Searching crystals of space group I-4m2 for a target formation energy

Using PBE in Quantum ESPRESSO 7.5, we go through 8 crystals of space group I-4m2 one by one, looking for a formation energy of -0.835 eV/atom within 0.020 eV/atom. Below is the volume per atom of each candidate, as found in earlier calculations.

```
candidate,volume per atom (Å³)
Al5As2P3,21.9
SiPb,24.6
In5As2P3,27.7
GeSb2Te4,32.4
YAl2Ga4AsN8,12.8
Zn4BeS5,18.9
BaGaCuP2,20.7
Ga5As2P3,21.9
```

Past results for crystals of space group I-4m2 point the way: a larger volume per atom has mostly come with a higher formation energy, and the choice follows from that.

The search begins with BaGaCuP2. Its formation energy is -0.596 eV/atom. The result is too high, so the next volume per atom should be smaller. Zn4BeS5 has 18.9 Å³. It gives -0.843 eV/atom. With that, the crystal we were after is found, after two runs.